### Selecting among crystals of three elements by minimum direct gap

Among 12 crystals of three elements, we want the one whose minimum direct gap lies within 0.2 eV of 10.5 eV. We calculate the minimum direct gap for one candidate at a time with PBE0@PBE, using GPAW 26.7.0. Keep in mind that the geometries come from an earlier relaxation with PBEsol.

Each candidate's mean atomic mass is known beforehand and appears in the table below.

| candidate | mean atomic mass (u) |
|---|---|
| BaGa2O4 (Cc) | 48.7 |
| MgZnO2 (Pmm2) | 30.4 |
| K2SiF6 (Fm-3m) | 24.5 |
| Si5SnC6 (P31m) | 27.6 |
| AlInP2 (P-4m2) | 50.9 |
| NaClO4 (Cmcm) | 20.4 |
| Rb4HCl3 (P4/mmm) | 56.2 |
| LaAlO3 (R-3c) | 42.8 |
| GeCS4 (I-4) | 35.5 |
| Al4Sb3As (I-42m) | 68.5 |
| BeMoO4 (F-43m) | 28.2 |
| LuAlO3 (I4/mcm) | 50.0 |

In earlier results for crystals of three elements, candidates with a higher mean atomic mass mostly showed a smaller minimum direct gap. That trend guides the selection here.

Run 1: Rb4HCl3, giving 5.3 eV. To bring the value up toward the target, we try a lower mean atomic mass. K2SiF6, at 24.5 u, gives 10.6 eV. This crystal meets the target of 10.5 eV within the tolerance, so it is the one we were looking for, found after two runs.